### Matching a volume per atom within crystals of space group P6_3/mmc

Among 10 crystals of space group P6_3/mmc, one with a volume per atom of 30.22 Å³ (tolerance 0.70 Å³) is wanted. Candidates are calculated singly with PBE in the unnamed code.

The mean atomic mass of each candidate is already known:

| candidate | mean atomic mass (u) |
|---|---|
| RuSe3 | 84.5 |
| LiRe3 | 141.4 |
| Ti3W | 81.9 |
| TaAs | 127.9 |
| BeBi3 | 159.0 |
| GaAs2 | 73.2 |
| Be2Se | 32.3 |
| Ba | 137.3 |
| As3P | 63.9 |
| BSe | 44.9 |

Earlier results for crystals of space group P6_3/mmc show that those with a higher mean atomic mass mostly have a larger volume per atom. This guides the choice of the next candidate. First, Be2Se is calculated, giving a volume per atom of 13.93 Å³. Since the value is too low, we choose Ti3W, whose mean atomic mass is higher at 81.9 u. The result is 16.87 Å³. The result is below the target. We move to a higher mean atomic mass and try TaAs (127.9 u), which gives 21.56 Å³. Too low. The next candidate, BeBi3, has a higher mean atomic mass of 159.0 u and gives 30.58 Å³. This is the crystal the search was looking for.